Finding the shear strain between [100] and [010] that gives Al4Ga2Sb3As3 (Cm) a chosen minimum direct gap

I looked for the shear strain between [100] and [010] at which the minimum direct gap of Al4Ga2Sb3As3 (Cm) reaches 0.69 eV, within 0.01 eV, by calculating it with r2SCAN in VASP. I took the geometries from a prior relaxation with PBEsol. Only 0, +2.25, +4.5 and +6.75 % can be used as settings.

A first run at +2.25 % results in 0.73 eV. This is above the target, and a single run does not show which way to go, so I made a second run at +6.75 %. It gives 0.59 eV. A linear estimate from the last two points gives about +3.5 %, so I chose the nearest available setting, +4.5 %. This yields 0.67 eV. The neighbouring settings +2.25 % and +4.5 % give results on either side of the target of 0.69 eV, and no setting between them is available. Neither result lies within the tolerance. The closest is +4.5 %, with 0.67 eV, and a straight line through both results meets the target near +3.8 %.